# The strain along [001] under uniaxial stress at which SnO2 (rutile) reaches a target transverse strain

At which strain along [001] under uniaxial stress does the transverse strain of SnO2 (rutile) come to 0.140 %, within 0.030 %? We determine this with rigid-ion Morse in LAMMPS. The available settings are -1, -0.5, +0.5 and +1 %, and no others.

A first calculation at −1 % gives 0.270 %.

So far the result is too high, and a crystal that is stretched in one direction usually shrinks across it. The search therefore continues with −0.5 % and obtains 0.134 %.

This is close enough to the target of 0.140 %, which ends the search after two runs.

Between the runs, the value of exactly 0.140 % corresponds to about −0.522 %.